### Finding the pressure that gives W (bcc) a chosen elastic constant C12

The goal is to find the pressure that gives W (bcc) an elastic constant C12 of 217.44 GPa, within 1.00 GPa. Calculations with PBEsol in VASP are used for this. Results can be computed for 0, 2, 4 and 8 GPa, but not for any other setting.

The first run, at 8 GPa, gives 243.23 GPa.

A value above the target at the end of the range leaves only one direction open. The run with 4 GPa comes next and gives 230.13 GPa.

The last two runs define a straight line. This line reaches the target at roughly 0.1 GPa. The run at the nearest setting, 0 GPa, gives 216.79 GPa.

The result matches 217.44 GPa within the tolerance. So the search stops after three runs.

Here are all the runs in the order they were carried out.

```
pressure (GPa)  C12 (GPa)
8                  243.23
4                  230.13
0                  216.79
```